We want to find the pressure at which the volume per atom of MgZnSnO4 (Imma) comes to 11.30 Å³, to within 0.02 Å³, and use PBEsol calculations in VASP for this purpose. The calculations can only be run at the following settings: 0, 1.5, 3 and 6 GPa.

A first calculation at 0 GPa yields 11.74 Å³. Our current result is too high. We know from physics that pressure lowers the volume per atom. This points to 1.5 GPa as the next setting, and the calculation gives 11.62 Å³. Drawing a straight line through the last two results, we expect the target near 5.5 GPa. We run the closest available setting, 6 GPa, and obtain 11.30 Å³. This result is close enough to the target of 11.30 Å³, and the search stops after three runs.